Here the question is at what share of As replaced by P the mean nearest-neighbour distance of Ga4InAs5 (I-4) comes to 2.3837 Å within 0.0040 Å, and it is answered by PBEsol calculations run in VASP. Only the settings 0, 20, 60, 80 and 100 % were accessible in the calculations.

At 20 %, the initial value is 2.4301 Å. With the result too high and no direction yet known, a second calculation at 60 % gives 2.3935 Å.

Next, 80 % is chosen as the available setting nearest to 71 %, where a straight line through the last two results meets the target. It gives 2.3824 Å. This lies within the tolerance, so the search ends here.

The table below collects every run from the preceding text, in the order of execution.

| share replaced (%) | mean nearest-neighbour distance (Å) |
|---|---|
| 20 | 2.4301 |
| 60 | 2.3935 |
| 80 | 2.3824 |